**Finding the strain along [0001] under uniaxial stress that gives WMoN2 (P6_3/mmc) the wanted volume per atom**

The task here is to find the strain along [0001] under uniaxial stress at which WMoN2 (P6_3/mmc) has a volume per atom of 9.874 Å³, allowing 0.007 Å³ either way. The calculations use PBEsol in GPAW. The settings at which I am able to carry out runs are -1.5, -0.75, 0, +0.75 and +1.5 %.

A run at -0.75 % comes first, and it yields 9.844 Å³.

My result is too low at this point. Since stretching a crystal usually gives it more volume, the next setting should be 0 %. It gives 9.878 Å³.

This is within the tolerance, so the search ends here.